The question was which of 10 crystals that contain hafnium would reach a formation energy of −1.0688 eV/atom, to within 0.1000 eV/atom. To answer it, the formation energy was calculated for one candidate after another with BEEF-vdW, using VASP.

The table below gives the mean atomic mass of every candidate, which was known before the search.

```
candidate          mean atomic mass (u)
Zr3HfCN3 (Pm-3m)                  63.27
HfV3N4 (I4/mmm)                   48.42
Hf2O (CdI2 type)                 124.33
ZrHf2W3N6 (P3)                    90.31
ZrHf3O8 (P1)                      62.89
HfWN2 (P-6)                       97.59
Hf3CN2 (Immm)                     95.92
Zr3HfO8 (P1)                      48.35
HfSiO4 (I4_1/amd)                 45.10
ZrHf2C3 (I4/mmm)                  80.71
```

Since earlier results for crystals that contain hafnium mostly paired a higher mean atomic mass with a higher formation energy, this was used to decide which candidate to try. The first candidate was ZrHf2W3N6, with a calculated formation energy of −0.9286 eV/atom. To bring the value down, a candidate with a lower mean atomic mass was needed. The choice was Zr3HfCN3, at 63.27 u, and its result was −1.5250 eV/atom. A linear estimate from the last two results placed the target at a mean atomic mass of about 83.95 u. The nearest candidate left was ZrHf2C3 (80.71 u), which gave −0.9773 eV/atom. The result was within the tolerance, so this crystal was the one looked for.